Tuning the band gap of AlAs (zinc blende) through the pressure

We look for the pressure that brings the band gap of AlAs (zinc blende) to 2.49 eV (tolerance 0.01 eV), calculating with GLLB-SC in GPAW 26.7.0. The structures come from an earlier relaxation with PBEsol. Only a fixed set of settings can be run here: 0, 1, 2 and 3 GPa.

We start at 0 GPa and get 2.52 eV.

Too high on the first run, at the edge of the range. Only one direction is left to search. With 2 GPa, the result is 2.45 eV.

A straight line through the last two runs reaches the target at about 0.9 GPa. The nearest available setting is 1 GPa, which gives 2.49 eV.

That is within the tolerance, so the search stops here.